The task was to find which of 9 films with (100) faces had an ionisation energy of 7.478 eV, within 0.100 eV. The ionisation energy was calculated with PBE in CP2K 2026.2 for one candidate at a time.

Earlier calculations had given the band gap for every candidate. The values were as follows.

| candidate | crystal structure | film | band gap (eV) |
|---|---|---|---|
| AlB2N3(100) | Imm2 | 5.5 Å | 2.6 |
| Zn5TeS4(100) | I-4m2 | 6.0 Å | 1.3 |
| HgCdSe2(100) | Pmn2_1 | 11.0 Å | 0.9 |
| YTaO4(100) | I-4m2 | 8.0 Å | 3.7 |
| HfSiO4(100) | I-4m2 | 3.7 Å | 3.8 |
| ScAlN2(100) | C2/m | 13.1 Å | 1.1 |
| TiO2(100) | P4_2/mnm | 6.9 Å | 2.0 |
| Mg2ZnO3(100) | C2/m | 19.2 Å | 2.4 |
| CdHg4S5(100) | I-4m2 | 4.2 Å | 1.4 |

The choice of the next candidate followed earlier results for films with (100) faces, in which a larger band gap was mostly accompanied by a higher ionisation energy.

First, Zn5TeS4(100) was calculated, giving an ionisation energy of 5.073 eV.

With the result too low, we chose YTaO4(100), whose band gap of 3.7 eV was larger. Its calculation gave 6.510 eV.

Because the last result was too low, HfSiO4(100), with a larger band gap of 3.8 eV, was calculated next and gave 7.516 eV.

This crystal met the requirement, and no further candidates were checked.